Selecting from crystals of space group R3 by formation energy

The task: find which of 11 crystals of space group R3 reaches a formation energy of -1.571 eV/atom, within 0.030 eV/atom, calculating one candidate at a time with rev-vdW-DF2 in VASP 6.6.1.

For each candidate, the volume per atom is known from earlier calculations:

| candidate | volume per atom (Å³) |
|---|---|
| MnPbCl6 | 25.54 |
| MnSnCl6 | 25.26 |
| MnGeCl6 | 23.55 |
| MnCrCl6 | 21.99 |
| LiTaAuI6 | 33.32 |
| MnSiCl6 | 22.74 |
| LiAuMoCl6 | 22.41 |
| MgHf2GeO6 | 12.31 |
| GeSn3O6 | 16.45 |
| Ni2Bi2Se3S3 | 22.11 |
| LiAuWCl6 | 22.46 |

For crystals of space group R3, earlier results link a larger volume per atom to a higher formation energy in most cases, which guides the choice of candidate. The first candidate is MnCrCl6, with a formation energy of -1.170 eV/atom. This is above the target. A candidate with a smaller volume per atom should help, and GeSn3O6 has one, at 16.45 Å³. Its result is -1.591 eV/atom. With -1.591 eV/atom, GeSn3O6 meets the target of -1.571 eV/atom after two runs.